The question addressed here is which biaxial strain in the (0001) plane gives Be (hcp) a maximum zone-centre phonon frequency without LO shift of 693.3 cm⁻¹, with a tolerance of 0.9 cm⁻¹. The answer is obtained from PBEsol calculations in VASP. The set of admissible settings is restricted to -0.8, 0, +0.8 and +1.6 %.

The first run, at +1.6 %, gives 688.4 cm⁻¹.

At the extreme setting used first, the computed value is too low. The remaining settings lie on a single side, and +0.8 % is taken next. It gives 693.8 cm⁻¹.

This value agrees with the target of 693.3 cm⁻¹ within the tolerance, so no further run is required.

The setting at which the value would equal 693.3 cm⁻¹ exactly is, by interpolation, about +0.874 %.